We searched among 13 crystals that contain calcium for one with a density of 5.73 g/cm³, within 0.10 g/cm³, calculating the density with r2SCAN+D3(BJ) in VASP for one candidate at a time. As a guide to the search, the table below lists the mean atomic mass of each candidate, which is already known.

```
candidate            mean atomic mass (u)
CaAg2H2Cl2 (P4/mmm)                 46.96
Ca3Ag3SbP2 (P-6)                    69.73
CaSbAsO6 (P312)                     36.97
CaGeH6 (R-3)                        14.84
Ca2P (R-3m)                         37.04
K2CaH2Br2 (P4/mmm)                  40.01
RbCa2AsSe (I-4m2)                   63.90
CaLi4HgSn2 (R-3m)                   63.23
Ca4As2O (I4/mmm)                    46.59
Ca3Ag3AsP2 (P-6)                    64.52
Ca3SnO (Pm-3m)                      50.99
Rb2CaH2Cl2 (P4/mmm)                 40.56
Ca2AuP (Heusler)                    77.03
```

Earlier results for crystals that contain calcium show that those with a higher mean atomic mass mostly also have a higher density, and this trend guided the choice among the candidates.

The initial calculation, for Ca3Ag3AsP2, gives 5.37 g/cm³. As the value lies below the target, the search continued with Ca3Ag3SbP2, which has a higher mean atomic mass of 69.73 u and gives 5.49 g/cm³. This is below the target, so we turned to a crystal with a higher mean atomic mass, namely Ca2AuP (77.03 u), which gives 5.77 g/cm³. With agreement within the tolerance, this crystal is the one sought, found after three runs.